We screen 14 crystals of space group Cm for a density of 4.603 g/cm³, within 0.100 g/cm³, calculating one candidate after another with PBEsol in GPAW. For all candidates, the mean atomic mass is known beforehand:

| candidate | mean atomic mass (u) |
|---|---|
| LiBSe2 | 43.92 |
| BaTaNb2O6 | 60.01 |
| Si4GeSn2C | 54.30 |
| TaMo2Si5Ge | 65.10 |
| Al2Ga3As5 | 63.77 |
| Mg6BiAs3 | 57.96 |
| AlGaInAs3 | 72.72 |
| WMoSi3Ge | 72.78 |
| InAlN2 | 42.45 |
| AlGa | 48.35 |
| GeSnSeS | 75.59 |
| Zn2CdHgTe4 | 119.27 |
| Zn2Al5Cu3 | 45.63 |
| BaSrP2O6 | 38.29 |

The choice is guided by earlier results for crystals of space group Cm: where the mean atomic mass is higher, the density is mostly higher as well. The density of AlGaInAs3, the first candidate, comes out as 4.920 g/cm³. To lower the result, Al2Ga3As5 is chosen for its lower mean atomic mass of 63.77 u. It gives 4.603 g/cm³. This lies within tolerance, so this crystal is the one sought.